# The Drude plasma energy of crystals of two elements and the choice of a crystal

Among 9 crystals of two elements, one with a Drude plasma energy of 8.074 eV, within 0.100 eV, is sought. Candidates are calculated one at a time with PBEsol in VASP.

The following table gives, for each candidate, the Fermi velocity obtained in earlier calculations.

\begin{tabular}{lrr}
\hline
candidate & structure & mean Fermi velocity (×10⁵ m/s) \\
\hline
NiRh2 & P-3m1 & 3.414 \\
AuIr & WC type & 3.207 \\
FeCo3 & Pmmm & 3.045 \\
NbMo & P2\_1/m & 6.561 \\
Ag2Pb & antifluorite & 10.449 \\
Ir2N & antifluorite & 5.601 \\
Pt3Mo & I4/mmm & 4.263 \\
IrRu3 & R-3m & 6.302 \\
VNi2 & Immm & 3.502 \\
\hline
\end{tabular}

In crystals of two elements, as earlier results show, the Drude plasma energy mostly rises with the Fermi velocity, being higher where the Fermi velocity is higher, and the choice follows this.

The search starts with Ir2N, which gives 7.032 eV. The result is too low, which points to a higher Fermi velocity. The next candidate is therefore NbMo, with a Fermi velocity of 6.561 ×10⁵ m/s, and it gives 8.015 eV. The result for NbMo, 8.015 eV, lies within the tolerance, and the search ends after two runs.